Locating a prescribed electronic permittivity within crystals of two elements

Among 11 crystals of two elements, the search looks for an electronic permittivity of 2.645, allowing 0.200. Each candidate is calculated separately with r2SCAN+D3(BJ) in the unnamed plane-wave code.

Previous calculations provide the following band gap for the candidates.

| candidate | structure | band gap (eV) |
|---|---|---|
| SnO2 | Pbcn | 2.154 |
| Mg3As2 | Pn-3m | 1.278 |
| GeO2 | rutile | 2.602 |
| BAs | zinc blende | 1.364 |
| AlP | wurtzite | 2.290 |
| AgBr | zinc blende | 1.509 |
| SrCl2 | Pnnm | 6.058 |
| SnS2 | Fd-3m | 1.492 |
| In2O3 | R-3c | 1.850 |
| MgSe | rock salt | 2.514 |
| BeBr2 | Ibam | 5.955 |

For crystals of two elements, earlier results link a larger band gap to a lower electronic permittivity in most cases. Candidates are chosen with this in mind. For BAs, the first candidate, the electronic permittivity is 9.281. The result exceeds the target. Next comes BeBr2, whose band gap is larger at 5.955 eV. Result: 2.968. The value is too high. The candidate SrCl2 has a larger band gap, 6.058 eV, and its result is 2.552. This crystal is the one sought, and the search stops after three runs.